## ZnBeGe2N4 (I-4): minimum direct gap against pressure

For ZnBeGe2N4 (I-4), the minimum direct gap depends on the pressure. Using r2SCAN+D3(BJ)+SOC in the unnamed code, we search for the pressure that gives 3.05 eV, within 0.01 eV. Consider only 0, 1.5, 3 and 4.5 GPa, since runs at any other setting are not possible here.

We begin at 0 GPa and obtain 2.97 eV.

At the outermost setting the value is too low. The remaining candidates all lie on one side, and the next is 3 GPa. This run gives 3.05 eV.

The result is within the tolerance of the target value, so no further run is needed. The search took two runs.